At which biaxial strain in the (0001) plane does the volume per atom of Hf3CN2 (P6_322) come to 12.142 Å³, within 0.020 Å³? The search answers this with r2SCAN calculations in VASP. Calculations are available only at 0, +0.8, +1.6 and +2.4 %.

The starting point is 0 %. There the value is 11.829 Å³.

A result that is too low calls for a change of setting. The change is chosen because stretching a crystal usually gives it more volume. +1.6 % is taken next. It yields 12.151 Å³.

This value is close enough to the target. The search is complete.

By interpolation, the setting for exactly 12.142 Å³ is about +1.555 %.